Adjusting the biaxial strain in the (0001) plane to set the strain normal to the plane of NbMoSe3S (P3m1)

Calculations with PBE+D3(BJ) in VASP 6.6.1 were made to find at which biaxial strain in the (0001) plane the strain normal to the plane of NbMoSe3S (P3m1) would come to 0.5 %, with a tolerance of 0.1 %. Calculations could be performed at -3, -1.5, +1.5 and +3 %, and at these settings alone.

The search began at +1.5 %, where the value came out at -0.6 %. The value obtained so far was too low. Since a crystal that is stretched in a plane usually gets thinner across it, the next run used -3 %, which gave 1.1 %. A straight line through the two most recent runs met the target at roughly -1.4 %. Since -1.5 % was the nearest available setting, it was taken next. It gave 0.5 %. This lay within the tolerance of the target, and the search ended there after three runs.